I need the biaxial strain in the (001) plane at which YScAl2N4 (P2/m) has a maximum zone-centre phonon frequency without LO shift of 699 cm⁻¹, with a tolerance of 1 cm⁻¹. To find it I ran LDA calculations in VASP 6.6.1 at several settings. Runs are available only at -1.5, -1, -0.5 and 0 %.

Starting point: 0 %, with a result of 692 cm⁻¹. I began at one end of the available settings. The value was too low, so the only settings left to try were on one side, and I continued with -1 %. It gave 705 cm⁻¹. The straight line through the last two results meets the target at about -0.54 %. At -0.5 %, the closest setting, the result is 699 cm⁻¹. This value is acceptable, and I stopped the search.